For PbTe (rock salt), the question is at which biaxial strain in the (001) plane the minimum direct gap reaches 1.50 eV, within 0.01 eV. Calculations with TASK in GPAW answer it one run at a time. The crystal structures used here had been relaxed beforehand with a different method, PBEsol. It helps to keep in mind that the calculations cover just -2, -1, 0, +1 and +2 %, and nothing beyond these settings.

We begin at 0 %, which gives 1.58 eV.

That is too high, and a single run does not show which way to move, so a second run is made at -1 %. It gives 1.50 eV.

The target of 1.50 eV has now been reached closely enough, and the search finishes after two runs.